Search for the pressure that gives K2S (antifluorite) a target lattice parameter a

The search concerns K2S (antifluorite): which pressure gives a lattice parameter a of 6.78 Å, within 0.02 Å? It is carried out with PBEsol+D3(BJ) in GPAW 26.7.0. Calculations are possible at 0, 1.5, 3 and 6 GPa and at no other setting.

At 0 GPa, the first result is 7.19 Å. The value so far is too high. Since pressure usually shortens the lattice parameters, 3 GPa was run next. It gave 6.95 Å. A straight line through the two latest results meets the target at about 5.1 GPa. The setting 6 GPa is taken as nearest and gives 6.78 Å. This is within the tolerance of the target, and the search ends.

The table below lists the runs described above, in the sequence in which they were performed.

```
pressure (GPa)  a (Å)
0                7.19
3                6.95
6                6.78
```